Which biaxial strain in its plane gives TiSe2 (single layer) a mean nearest-neighbour distance of 2.5648 Å, to within 0.0010 Å? Calculations with PET-OMat-S in UPET are used to find out. Consider only -1.2, 0, +1.2 and +2.4 %, since runs at any other setting are not possible here.

We begin at +2.4 % and obtain 2.5813 Å. With the value too high, the next setting is chosen on the side indicated by the fact that stretching a crystal usually moves its atoms apart. This is +1.2 %, and the result is 2.5732 Å. From the last two runs, a linear estimate gives 0.0 %. The run at the nearest setting, 0 %, yields 2.5652 Å. The tolerance is satisfied, and the search is complete.

The following table lists each run in turn, from first to last.

```
strain (%)  mean nearest-neighbour distance (Å)
2.4                                      2.5813
1.2                                      2.5732
0                                        2.5652
```